### GaAlAs2 (P3m1): matching a target minimum direct gap by varying the pressure

The task was to set the pressure so that GaAlAs2 (P3m1) had a minimum direct gap of 1.280 eV, within 0.008 eV. Calculations with MS2 in GPAW answered it. We did not relax the structures here. That had been done earlier with PBE. The available settings were 0, 0.5, 1, 1.5 and 2 GPa. No others could be used.

The search began at 2 GPa, which gave 1.386 eV. The first run had used the setting at one end of the range. Its result was too high. Only settings on one side were left. The next was 1.5 GPa. It gave 1.360 eV.

From the last two runs, a straight line gave about -0.04 GPa. We took 0 GPa, the closest available. It gave 1.232 eV. We drew a straight line through the last two results. It hit the target near 0.56 GPa. We ran the closest setting, 0.5 GPa, and got 1.281 eV. This lay within the tolerance of the target, so we stopped.